The goal is the biaxial strain in the (100) plane at which CuW (P4/nmm) has a volume per atom of 13.707 Å³, to within 0.020 Å³. Each run uses PBEsol in VASP 6.6.1. Runs are possible only at -1.6, -0.8, 0, +0.8 and +1.6 %.

The first run, at 0 %, gives 13.866 Å³. Current value: too high. Because stretching a crystal usually gives it more volume, we move to -0.8 %. Result: 13.775 Å³. By a linear estimate, the target lies at about -1.40 %. The closest available setting is -1.6 %, and it gives 13.696 Å³. This meets the target, 13.707 Å³, within the tolerance. The search took three runs.

The table lists all runs in the order they were made.

```
strain (%),volume per atom (Å³)
0,13.866
-0.8,13.775
-1.6,13.696
```